Among 12 crystals of space group R3m, one with a transverse speed of sound within 0.1 km/s of 3.1 km/s is sought. Calculations with PET-OMat-S in UPET 0.3.1 are run for one candidate at a time.

The table below lists the mean nearest-neighbour distance of each candidate, taken from earlier calculations.

| candidate | mean nearest-neighbour distance (Å) |
|---|---|
| Y2Pt2SiTe | 2.72 |
| Be2Cd5S7 | 2.37 |
| Ni3Ag4Rh | 2.64 |
| ScAlGa2N4 | 2.12 |
| Zn7Te5Se2 | 2.59 |
| Co7W3Mo3 | 2.49 |
| HfSiC2 | 1.98 |
| Y5Ga2N7 | 2.15 |
| GeTe | 2.84 |
| TiTaW5Mo | 2.74 |
| Al2CuAg2 | 2.67 |
| In4AuSb5 | 2.82 |

Within crystals of space group R3m, earlier results point to a lower transverse speed of sound for those with a larger mean nearest-neighbour distance, in most cases. This serves as a guide in the search. Starting with In4AuSb5, the calculation gives 1.2 km/s. With the result too low, ScAlGa2N4 follows, having a smaller mean nearest-neighbour distance of 2.12 Å. It gives 4.8 km/s. The last two results, joined by a straight line, point to a mean nearest-neighbour distance near 2.45 Å. Next is Co7W3Mo3, whose mean nearest-neighbour distance of 2.49 Å is the closest remaining. The result is 3.1 km/s. The search ends here, since this crystal meets the target of 3.1 km/s.